Adjustment of pressure to set the band gap of ZrPbSeO2 (P4/mmm)

Calculations with PW91 in VASP were used to find the pressure giving ZrPbSeO2 (P4/mmm) a band gap of 0.937 eV, within 0.007 eV. Only the settings 0, 2.5, 5, 7.5 and 10 GPa were available for the runs.

The run at 10 GPa came first and gave 0.901 eV. With the first run already at the end of the available settings and its result too low, only one side was left to search. The run at 5 GPa followed and gave 0.967 eV. The last two runs, joined by a straight line, met the target near 7.3 GPa. The next run used 7.5 GPa, as near as was available, and gave 0.933 eV. This was within the tolerance, and the search ended after three runs.